## Adjusting biaxial strain in the (001) plane to reach a chosen density in In4SbAs2P (Cm)

Goal for In4SbAs2P (Cm): find the biaxial strain in the (001) plane that gives a density of 5.55 g/cm³, to within 0.01 g/cm³. Runs are done in CP2K at the revPBE+D3(BJ) level. We can set up runs at -2.25, -1.5, -0.75 and 0 % and at no other setting.

At 0 % the result is 5.46 g/cm³.

Stretching a crystal usually lowers its density. With the value too low, that points to −1.5 % as the next setting. Result: 5.55 g/cm³. This meets the target of 5.55 g/cm³. Search ends.